Here the task is to tune the pressure until the mean nearest-neighbour distance of Hg2BrN (R3m) is 2.357 Å, within 0.003 Å. The runs are done with PET-OMat-S+D3(BJ) in UPET. The available runs cover 0, 2, 4 and 8 GPa, and no other settings.

The first run, at 4 GPa, gives 2.325 Å.
At this point the result is too low, and pressure usually brings the atoms closer together. The search therefore continues with 2 GPa, which yields 2.340 Å.
A straight line through the last two runs reaches the target at about -0.3 GPa. The nearest available setting is 0 GPa, which gives 2.357 Å.
That is close enough to the target of 2.357 Å, and we stop after three runs.